# Finding the pressure that gives NaLaHf2O6 (Amm2) a chosen lattice parameter c

Calculations with MACE-MPA-0 in MACE are used to answer one question: at which pressure does NaLaHf2O6 (Amm2) reach a lattice parameter c of 5.76 Å, within 0.01 Å? Only a fixed set of settings can be run: 0, 2, 4 and 6 GPa.

The search begins at 0 GPa, and this run gives 5.83 Å. Here the result is too high. Since pressure usually shortens the lattice parameters, we can tell where to look rather than guess. The next run uses 2 GPa, and it yields 5.79 Å. Drawing a straight line through the last two results, we expect the target near 3.5 GPa. We run at 4 GPa, the closest setting available, and obtain 5.76 Å. This is within the tolerance of the target, so the search ends after three runs.